This search looks for the biaxial strain in the (100) plane at which BaSr2Ru3O9 (P4/mmm) has a volume per atom of 12.96 Å³, within 0.01 Å³. Each run uses MACE-MPA-0 in MACE 0.3.16. Runs are available only at -1.6, -0.8, 0 and +0.8 %.

Run one is at -0.8 % and gives 12.79 Å³. So far the result is too low. Because stretching a crystal usually gives it more volume, the search moved to 0 %. That run gave 12.88 Å³. A straight line through the last two runs reaches the target at about +0.71 %. The nearest available setting is +0.8 %. It gives 12.96 Å³. The search finished after three runs. The last result is within the tolerance.